A crystal with a longitudinal speed of sound of 5.0 km/s, to within 0.1 km/s, is to be found among 12 crystals that contain indium. Each candidate is calculated in turn with PET-MAD-S 1.6 in UPET 0.3.1.

Listed below, for each candidate, is the mean nearest-neighbour distance as obtained in earlier calculations.

| candidate | structure | mean nearest-neighbour distance (Å) |
|---|---|---|
| BaIn2AgIr | I4mm | 2.88 |
| Ga2In2BiSbP2 | P3m1 | 2.58 |
| InCuSe2 | Pmn2_1 | 2.46 |
| AlIn5As5P | Pm | 2.56 |
| InBP2 | P3m1 | 2.13 |
| ScIn5N6 | P31m | 2.14 |
| Al5InSb5As | Pm | 2.62 |
| In2AsP | P2_1/m | 2.46 |
| In2AsP | C2 | 2.58 |
| AlInS3 | R3c | 2.43 |
| ScGa4In3N8 | P1 | 2.00 |
| Al2In2Se3S3 | C2 | 2.48 |

In the earlier results for crystals that contain indium, the longitudinal speed of sound was mostly lower for crystals whose mean nearest-neighbour distance is larger. This trend guided the order in which candidates were examined.

First, Al5InSb5As is calculated, giving a longitudinal speed of sound of 4.4 km/s.

Since the value is too low, a candidate with a smaller mean nearest-neighbour distance is chosen. Al2In2Se3S3 (2.48 Å) gives 5.0 km/s.

The target 5.0 km/s is thereby met, so this crystal was taken as the one looked for.